# Finding the biaxial strain in the (001) plane that gives ZrHfO4 (P-4m2) the wanted density

The question was at which biaxial strain in the (001) plane the density of ZrHfO4 (P-4m2) comes to 8.13 g/cm³, within 0.02 g/cm³. I answered it by calculations with SevenNet-0+D3(BJ) in SevenNet. The calculations can only be carried out at -1.6, -0.8, 0, +0.8 and +1.6 %, so the answer is limited to these settings.

A first run at 0 % gave a value of 8.22 g/cm³. With the result too high, I relied on the fact that stretching a crystal usually lowers its density. That points towards +0.8 %, which gave 8.12 g/cm³. With this result the target is met within the tolerance, after two runs.